## Which of the crystals that contain silicon has the wanted density

The task is to pick from 13 crystals that contain silicon one whose density is 4.378 g/cm³, to within 0.200 g/cm³. I run PBE calculations in VASP 6.6.1 for one candidate after another.

I use the known mean atomic mass of the candidates, given in the following table.

```
candidate	mean atomic mass (u)
NbMoSi4 (Cmmm)	50
Sc3CuAu2Si3 (Amm2)	75
Hf2Si6Ge3C5 (P3m1)	50
Ti4Ni4PtSiGe2 (Pm)	66
SrAlCdSi2 (P3m1)	57
Si8GeSn6C (Amm2)	64
SiSn7 (P-43m)	107
SiC2N4 (Cc)	15
Si4SnC5 (Cm)	29
Hf2SiGeO8 (Cmmm)	49
Co3NiSi8 (R-3m)	38
ZrSi3O8 (Cm)	25
FeRe3Si4 (R3)	91
```

In earlier results for crystals that contain silicon, the density is mostly higher when the mean atomic mass is higher. This tells me which candidate to try.

My first choice is SiSn7, which gives 5.184 g/cm³. The value is too high, so the next candidate is FeRe3Si4, with a lower mean atomic mass of 91 u. It yields 11.397 g/cm³. The value for FeRe3Si4 moved the wrong way. The mean atomic mass is clearly not the only thing that counts, and I continue. To bring the value down I need a lower mean atomic mass, so I calculate SiC2N4 (15 u) and find 3.394 g/cm³. A linear estimate from the last two results gives a mean atomic mass of about 24 u. The closest remaining candidate is ZrSi3O8 (25 u), which yields 3.943 g/cm³. The straight line through the last two results crosses the target at a mean atomic mass of about 33 u. I therefore calculate Si4SnC5 (29 u), which gives 4.203 g/cm³. This is the crystal I was looking for, found after five runs.